Task: find which of 9 films with (110) faces that contain selenium has an electron affinity of 5.089 eV within 0.070 eV, calculating the electron affinity with PBE in GPAW for one candidate at a time.

The table lists the band gap of every candidate, as known from earlier calculations.

| candidate | crystal structure | film | band gap (eV) |
|---|---|---|---|
| Hg3TeSe2(110) | – | 7 Å, Se at the surface | 0.534 |
| BeSe(110) | zinc blende | 3.7 Å | 3.467 |
| MgSe(110) | rock salt | 7.8 Å | 1.321 |
| Cd3Se2S(110) | Cmc2_1 | 12.7 Å | 1.331 |
| ZrSnSe4(110) | Imma | 8.2 Å | 0.401 |
| Pb2SeS(110) | P4/mmm | 12.2 Å | 1.142 |
| Sb4Te3Se3(110) | C2/m | 14.0 Å | 0.610 |
| CuSe2(110) | Pa-3 | 4.4 Å | 0.323 |
| PbSe(110) | rock salt | 17.6 Å | 0.798 |

Among films with (110) faces that contain selenium, a larger band gap has mostly gone with a smaller electron affinity in earlier results, and the choice follows this.

For MgSe(110), tried first, the electron affinity comes out at 3.819 eV. Too low, hence CuSe2(110), with band gap 0.323 eV, which is smaller. It gives 5.127 eV. This crystal is therefore the answer, found after two runs.